Search over share of Ni replaced by Co for a target volume per atom in Al7Ni5Pt2 (P2/m)

We asked at which share of Ni replaced by Co the volume per atom of Al7Ni5Pt2 (P2/m) reaches 12.73 Å³, to within 0.02 Å³, and answered this with BEEF-vdW calculations in VASP. The setting can take only the values 0, 20, 80 and 100 %, and no other values were available for the calculations.

At 0 %, the first calculation yields 12.97 Å³. Because the first run was made at an extreme setting and its value came out too high, the search can move in one direction only. With 80 %, the result is 12.73 Å³. This is within the tolerance of the target, and the search ends here.